## Selecting from crystals that contain nickel by formation energy

With PBEsol in SIESTA, the formation energy of 11 crystals that contain nickel is calculated in turn to find one within 0.0300 eV/atom of −0.3141 eV/atom.

Known values of mean atomic mass for the candidates:

| candidate | mean atomic mass (u) |
|---|---|
| InNiCu (P6_3/mmc) | 79.02 |
| Rb4NiPtH4 (P4/mmm) | 59.97 |
| InNi3PdBi (P3m1) | 101.05 |
| V3Ni (Pm-3n) | 52.88 |
| NiGe (P6/mmm) | 65.66 |
| Ni2PdPt (C2/m) | 104.72 |
| TiCo2NiSi2 (Pmc2_1) | 46.77 |
| FeCo2NiB2 (Cm) | 42.34 |
| CoNi2PtSi4 (Pm) | 60.47 |
| MnFeCo3Ni3 (R-3m) | 57.96 |
| InCoNiCu (F-43m) | 74.00 |

The choice is guided by earlier results for crystals that contain nickel: where the mean atomic mass is higher, the formation energy is mostly higher as well.

The search starts with Ni2PdPt: 0.0103 eV/atom.

This is above the target. A candidate with a lower mean atomic mass should help, and InCoNiCu has one, at 74.00 u. Its result is 0.2023 eV/atom.

The result for InCoNiCu moved away from the target, against the rule of thumb, so the mean atomic mass is not all that counts. The search goes on. Since the result is too high, the next candidate has a lower mean atomic mass. For FeCo2NiB2 (42.34 u), we obtain −0.3257 eV/atom.

That meets the target of −0.3141 eV/atom, and the search stops after three runs.